Calculations with PBE in the unnamed plane-wave code, done for one candidate at a time, are used to find which of 9 films with (001) faces has an ionisation energy of 3.93 eV, within 0.10 eV. For each candidate, earlier calculations provide the band gap:

```
candidate     crystal structure                    film  band gap (eV)
ScInN2(001)                   –  9 Å, In at the surface           0.38
PbSe(001)             rock salt                   9.4 Å           0.81
HfO2(001)                P2_1/c                   5.3 Å           4.29
HfSi2O6(001)                  –  8 Å, Hf at the surface           0.98
TiO2(001)                  Pnma                  18.1 Å           2.50
SnO2(001)                rutile                   9.7 Å           0.51
RbCl(001)             rock salt                  10.0 Å           4.68
FeSiO3(001)                C2/c                   5.0 Å           0.48
SrMoO4(001)              I4_1/a                  12.2 Å           3.63
```

For films with (001) faces, earlier results point to a trend: a larger band gap mostly comes with a higher ionisation energy. The choice of candidates follows it.

The first candidate is HfO2(001), with an ionisation energy of 7.04 eV. Since the result is too high, the next candidate has a smaller band gap. PbSe(001), with 0.81 eV, gives 4.53 eV. For FeSiO3(001), chosen for its smaller band gap of 0.48 eV after a result that was too high, the calculation gives 5.18 eV. Against the rule of thumb, FeSiO3(001) moved the result away from the target. Clearly the band gap is not the only factor, and the search goes on. Since the result is too high, the next candidate has a smaller band gap. ScInN2(001), with 0.38 eV, gives 3.96 eV. Since the result falls within the tolerance of the target, this crystal is the answer and the search ends.